This section follows a search for the biaxial strain in the (0001) plane that gives Cs2O (R-3m) a mean nearest-neighbour distance of 2.8562 Å, within 0.0030 Å, the mean nearest-neighbour distance being calculated with r2SCAN+D3(BJ) in the unnamed code. The calculations, however, can be carried out only at the settings -1.2, 0, +1.2 and +2.4 %, and the answer must therefore be sought among these values.

The first run, at 0 %, gives 2.8375 Å.

It is known that stretching a crystal usually moves its atoms apart. With the current value too low, this fixes the side on which the search must continue, and the run with +2.4 % returned 2.8635 Å.

A straight line through the last two runs reaches the target at about +1.7 %. The nearest available setting is +1.2 %, which gives 2.8505 Å.

No available setting gives a result within the tolerance. The target 2.8562 Å falls between the results for the neighbouring settings +1.2 % and +2.4 %, yet both remain too far from it. Of these, +1.2 % comes closest, at 2.8505 Å. Interpolating linearly between them, the target would be reached near +1.7 %.

The runs described above are collected in the following table in the order in which they were carried out.

```
strain (%)	mean nearest-neighbour distance (Å)
0	2.8375
2.4	2.8635
1.2	2.8505
```